### Which of the crystals that contain yttrium has the wanted band gap

Task: among 14 crystals that contain yttrium, identify one whose band gap is 3.850 eV to within 0.200 eV. The band gap is obtained with PBEsol calculations in VASP, one crystal at a time. We begin with the mean nearest-neighbour distance of each candidate, known from earlier calculations.

```
candidate	structure	mean nearest-neighbour distance (Å)
YScGe	I4/mmm	2.92
KYO2	R-3m	2.41
Y6ScInN8	C2/m	2.37
YScIn2N4	I-4m2	2.26
YHO2	Pmn2_1	1.46
NaYAg5Ir5	Cmm2	2.64
YSc2BN4	I-4m2	1.90
YAl4N5	C2/m	2.01
YH3O3	P6_3/m	1.18
YAl2InN4	Pmm2	2.11
YGaInAs3	C2/m	2.73
YGaTl2Se4	P2/m	2.82
YZrN2	R-3m	2.31
YF3	P-3m1	2.24
```

For crystals that contain yttrium, earlier results show the band gap is mostly smaller where the mean nearest-neighbour distance is larger. That points the way.

We begin with YAl4N5, which gives 1.750 eV. Since the value falls short of the target, we choose a smaller mean nearest-neighbour distance: YSc2BN4 (1.90 Å), which gives 0.000 eV. Against expectation, YSc2BN4 moved away from the target. The mean nearest-neighbour distance is therefore not decisive on its own. The search continues. Since the value falls short of the target, we choose a smaller mean nearest-neighbour distance: YH3O3 (1.18 Å), which gives 3.779 eV. That is close enough to the target, so this crystal is the answer.